## Which of the crystals that contain nickel has the density we are after

Here is the search for a density of 10.66 g/cm³, within 0.20 g/cm³, among 16 crystals that contain nickel. Each candidate was calculated in turn with PBEsol in VASP 6.6.1.

The mean atomic mass was already known for every candidate, as listed below.

| candidate | structure | mean atomic mass (u) |
|---|---|---|
| NiBiO3 | cubic perovskite | 63.1 |
| Al8CoNi4Cu | P2/m | 40.9 |
| NiSiC | half-Heusler | 32.9 |
| NiAu2PdSn4 | P-3m1 | 129.2 |
| Al4Ni2CuIr | Pmm2 | 60.1 |
| Mn4Co3Ni | P4/mmm | 56.9 |
| Ni2Pt2SiGe3 | I4mm | 94.2 |
| Fe2Ni3Pd3 | Pm | 75.9 |
| Mn2FeNi12Pd | Pmmm | 61.0 |
| MnNiPdGe | F-43m | 73.2 |
| KIn9Ni2 | P6/mmm | 99.2 |
| FeNiIr2 | P-6m2 | 124.7 |
| Mn3NiN | Pm-3m | 47.5 |
| Ti4Ni2WMoSi8 | Cm | 50.8 |
| Mn2Fe3Ni3Pd2 | P4mm | 66.6 |
| NiPtSiGe | P2_1 | 88.6 |

Among crystals that contain nickel, a higher mean atomic mass has mostly gone with a higher density in earlier results. That steered which candidate I picked next.

The first candidate was Mn2Fe3Ni3Pd2, and its density came out as 9.10 g/cm³.

With the result too low, Fe2Ni3Pd3 came next because of its higher mean atomic mass (75.9 u). It gave 10.22 g/cm³.

The value was below the target. Going to a higher mean atomic mass meant NiPtSiGe, at 88.6 u, which gave 10.65 g/cm³.

That matches the target of 10.66 g/cm³, so the search among the crystals ended here after three runs.